### Screening of crystals with the zinc-blende structure for a target minimum direct gap

Among 11 crystals with the zinc-blende structure, a crystal with a minimum direct gap of 2.7 eV (tolerance 0.2 eV) is sought. Candidates are calculated one after the other with SCAN using GPAW 26.7.0. All crystal structures had first been relaxed with PBEsol before the values were calculated.

Known values of the mean atomic mass are given for all candidates in the following table.

| candidate | mean atomic mass (u) |
|---|---|
| GaN | 41.87 |
| AlN | 20.49 |
| SiC | 20.05 |
| BN | 12.41 |
| ZnO | 40.69 |
| ZnS | 48.72 |
| BAs | 42.87 |
| BSb | 66.28 |
| RuGe | 86.85 |
| AlP | 28.98 |
| GaP | 50.35 |

In earlier results for crystals with the zinc-blende structure, the mean atomic mass and the minimum direct gap mostly change in opposite directions: a higher mean atomic mass is accompanied by a smaller minimum direct gap. The choice of candidates follows this trend.

A first calculation is made for BN, giving 9.5 eV. The value exceeds the target. Next, BSb is chosen for its higher mean atomic mass (66.28 u), and 2.7 eV is obtained. The target, 2.7 eV, is met by this crystal, which is therefore the one sought.